Dependence of the mean nearest-neighbour distance of CaAgAs (P6_3/mmc) on the strain along [11-20] under uniaxial stress and choice of a working point

At which strain along [11-20] under uniaxial stress does the mean nearest-neighbour distance of CaAgAs (P6_3/mmc) reach 2.809 Å, within 0.002 Å? This is answered by calculations with SevenNet-l3i5 in SevenNet. We can perform runs at 0, +1, +2 and +3 %, but at no other settings.

Starting at 0 %, the result is 2.821 Å. The value obtained at the extreme setting used first is too high. This leaves only the settings on one side to be examined, beginning with +1 %, for which the calculation gives 2.809 Å. This value satisfies the tolerance, so the protocol stops at this point.